So here's the problem: for GaAs (zinc blende), what biaxial strain in the (001) plane gives a Poisson's ratio of 0.2616, to within 0.0010? We'll work it out with PBEsol calculations in Quantum ESPRESSO. We can only run the calculation at a fixed set of settings, namely -3, -2, -1 and 0 %.

At 0 %, the first calculation comes out at 0.2447. So the opening run was at the edge of the range, and it gave too low a value. There is no room to go further out, which means every remaining candidate is on one side. We take -2 % next and get 0.2622. This result is within the tolerance, which ends the search. Interpolating between the runs, we'd hit exactly 0.2616 at about -1.93 %.